Adjusting the pressure to reach a set volume per atom in SnS2 (2H-MoS2 type)

At which pressure does the volume per atom of SnS2 (2H-MoS2 type) come to 19.1 Å³, within 0.4 Å³? This was determined from PBE+D3(BJ) calculations performed in the unnamed code. Runs are available at -1, 0, 0.9, 2.1, 4.5, 9, 15, 22.5 and 30 GPa and at no other settings.

The first run was performed at 30 GPa and gave 16.2 Å³. It is known that pressure lowers the volume per atom. With the current value too low, the search moved to 4.5 GPa, where the result was 20.0 Å³.

The last two results, joined by a straight line, point to about 10.54 GPa. A calculation at the nearest available setting, 9 GPa, gave 19.0 Å³. The result is within the tolerance, and no further runs were needed. In total the search took three runs.